# Screening films with (110) faces for a target surface energy

The question addressed is which of 9 films with (110) faces reaches a surface energy of 0.415 J/m², within 0.060 J/m². The surface energy is obtained candidate by candidate from PET-MAD-S 1.6+D3(BJ) calculations in UPET 0.3.1. For each candidate, the mean nearest-neighbour distance is available from earlier calculations. The values are as follows.

```
candidate      crystal structure    film  mean nearest-neighbour distance (Å)
NaBr(110)              rock salt  12.5 Å                               2.8890
Ba2MgSO6(110)              Fm-3m  11.0 Å                               1.9339
SrCa2F6(110)                Immm   9.8 Å                               2.3600
CaSeO3(110)                 Pnma  10.3 Å                               1.8168
ZrGeTe4(110)              Cmc2_1   7.7 Å                               2.7243
CdS(110)             zinc blende  12.6 Å                               2.4874
SrB6(110)                  Pm-3m   5.9 Å                               1.8410
Ga2AsP(110)               Pmc2_1   6.9 Å                               2.3252
InAlN2(110)                I-42d  10.0 Å                               1.9138
```

Earlier results for films with (110) faces show that those with a larger mean nearest-neighbour distance mostly have a lower surface energy. This guides the choice of candidates. Ga2AsP(110) is calculated first. Its surface energy is 0.802 J/m². The value is above the target. A larger mean nearest-neighbour distance is therefore sought, and CdS(110) (2.4874 Å) is calculated next, giving 0.577 J/m². A linear estimate from the two latest results gives a mean nearest-neighbour distance of approximately 2.6042 Å. Of the candidates not yet calculated, ZrGeTe4(110) lies nearest at 2.7243 Å, and it yields 0.760 J/m². Against the expected tendency, ZrGeTe4(110) gives a value further from the target. This shows that the mean nearest-neighbour distance alone does not determine the outcome, and the search proceeds. As the result exceeds the target, the next candidate should have a larger mean nearest-neighbour distance. NaBr(110), at 2.8890 Å, is chosen and yields 0.426 J/m². This crystal therefore meets the target of 0.415 J/m², and the search concludes after four runs.